Finding the strain along [100] under uniaxial stress that gives Si3GeO8 (P-4) a chosen volume per atom

The aim of this experiment is to find the strain along [100] under uniaxial stress at which Si3GeO8 (P-4) has a volume per atom of 15.8 Å³, with a tolerance of 0.1 Å³. The runs use PET-OMAD-S in UPET 0.3.1. Calculations are available only at the following settings: 0, +1, +2 and +3 %.

At +2 %, the starting point, the calculation gives 15.6 Å³.

Because stretching a crystal usually gives it more volume, a result that is too low tells us which side to search next. The protocol takes +3 % and obtains 15.8 Å³.

This value satisfies the tolerance, so the protocol stops at this point.